Searching crystals that contain selenium for a given band gap

We look among 11 crystals that contain selenium for one whose band gap equals 2.67 eV to within 0.10 eV. Each candidate in turn receives an mBJ calculation in VASP. The geometries rest on r2SCAN, with which we relax each crystal before the calculations reported here. For every candidate the mean atomic mass is already known. The table gives it.

```
candidate    structure  mean atomic mass (u)
Mg4TeSe3          P3m1                 57.72
Pb2SeS            C2/m                131.36
Sc4MnZnSe8       F-43m                 66.57
Ge2Sb2Se5           Cm                 87.07
Al2TeSe4          I4/m                 71.06
Zn2Hg3Te4Se         Cm                132.19
CaWSe4          I4_1/a                 89.97
Hg3TeSe2          P3m1                147.89
Na3SbSeS3          R3m                 45.74
Mg2PbTe2Se        Imm2                 98.33
Ag2GePbSe4        Ama2                101.43
```

The choice of the next candidate follows a trend seen in earlier results for crystals that contain selenium: a higher mean atomic mass mostly comes with a smaller band gap.

The first candidate is Mg2PbTe2Se, and its band gap comes out as 1.99 eV. This result is too low, so we turn to a crystal with a lower mean atomic mass: Al2TeSe4, whose mean atomic mass is 71.06 u. It gives 1.87 eV. Against the rule of thumb, the result for Al2TeSe4 moves away from the target. The mean atomic mass is thus only part of the picture, and we go on. We are below the target and move to Na3SbSeS3, whose mean atomic mass of 45.74 u is lower. This gives 2.65 eV. This crystal matches the target 2.67 eV and ends the search after three runs.